This section determines the biaxial strain in the (001) plane at which the density of ZrNbCN (P4/mmm) reaches 7.27 g/cm³, within 0.01 g/cm³, using PBE calculations in VASP 6.6.1. Calculations are available only at the settings -0.5, 0, +0.5 and +1 %.

Starting at −0.5 %, the calculation returns 7.46 g/cm³. It is known that stretching a crystal usually lowers its density. As the result so far is too high, the search moves to 0 %, where the value is 7.39 g/cm³. The last two runs, joined by a straight line, point to roughly +0.86 %. At +1 %, the closest setting that can be used, the result is 7.27 g/cm³. This is within the tolerance, and the search ends after three runs.

The following table gives all runs in the order in which they were carried out.

| strain (%) | density (g/cm³) |
|---|---|
| −0.5 | 7.46 |
| 0 | 7.39 |
| 1 | 7.27 |